Searching films that contain gallium for a given ionisation energy

Problem: which of the 14 films that contain gallium has an ionisation energy of 4.604 eV, to within 0.050 eV? The ionisation energy is calculated with PBE in SIESTA, one candidate at a time.

From earlier calculations, the band gaps of the candidates are as follows.

| candidate | crystal structure | film | band gap (eV) |
|---|---|---|---|
| Ga3InO6(0001) | – | 9 Å, In at the surface | 1.77 |
| Ga4InSb5(11-20) | R3m | 6.7 Å | 0.26 |
| GaInSb2(11-20) | R3m | 4.5 Å | 1.13 |
| GaIn4As5(100) | Imm2 | 8.6 Å | 0.94 |
| GaN(10-10) | wurtzite | 5.5 Å | 1.83 |
| ScGaIn2O6(11-20) | P-6m2 | 5.1 Å | 1.54 |
| AlGaInAs3(100) | Imm2 | 4.2 Å | 1.56 |
| Ga2PN(11-20) | R3m | 7.1 Å | 0.97 |
| YSc2GaIn2N6(110) | – | 10 Å, Ga at the surface | 0.44 |
| BaGa2As2(010) | P2_1/c | 20.2 Å | 0.67 |
| Ga5In10Sb4As11(11-20) | – | 11 Å, Sb at the surface | 0.71 |
| Al4GaP5(100) | I-4m2 | 7.8 Å | 1.37 |
| AlGa3InAs5(010) | Cm | 4.1 Å | 1.77 |
| GaSb(10-10) | wurtzite | 15.2 Å | 0.48 |

Earlier results for films that contain gallium show that those with a larger band gap mostly have a higher ionisation energy. This guides the choice.

First, Ga4InSb5(11-20): 4.493 eV. Below target, so the next candidate has a larger band gap. This is YSc2GaIn2N6(110), at 0.44 eV, giving 4.448 eV. For YSc2GaIn2N6(110) the value moved the wrong way, so the band gap is clearly not the only factor. The search carries on. Since the value falls short of the target, we choose a larger band gap: Ga5In10Sb4As11(11-20) (0.71 eV), which gives 4.589 eV. That is close enough to the target, so this crystal is the answer.